We sought the thickness of a film with (11-20) faces at which the density of states near the Fermi level of VN (WC type) reaches 0.54 states/eV per atom, within 0.01 states/eV per atom. The density of states near the Fermi level was calculated with PBEsol in VASP 6.6.1. Only 5.4, 6.8, 8.1 and 9.5 Å are available as settings for the runs.

The run at 6.8 Å gives 0.67 states/eV per atom. The value is too high, and one run does not show which way to go. A run at 9.5 Å gives 0.53 states/eV per atom. This lies within the tolerance, which ends the search after two runs.